We looked for a transverse speed of sound of 3.55 km/s, within 0.10 km/s, among 13 crystals of space group Fm-3m. One candidate at a time was calculated with PBE in VASP 6.6.1. The candidates and their known mean atomic mass are listed below.

```
candidate   mean atomic mass (u)
Cs2AgAsCl6                    66
Ba2YNbO6                      55
Ba2ZrNbO6                     55
Fe3Co                         57
ZrZn3                         72
Sr2HfTiO6                     50
BaNb2PbO6                     63
SrTi2SnO6                     40
Cr3Mo                         63
Rb2SeBr6                      81
K2TaBiO6                      56
KLaHf2O6                      63
Rb2SnBr6                      85
```

Among crystals of space group Fm-3m, a higher mean atomic mass mostly goes with a lower transverse speed of sound, according to earlier results. We use this to guide the search.

1. We started with Rb2SeBr6, which gave 1.15 km/s.
2. With the result below the target, we turned to Ba2YNbO6, whose mean atomic mass of 55 u is lower. It yielded 3.63 km/s.

It is therefore the crystal that was looked for. The search required two runs.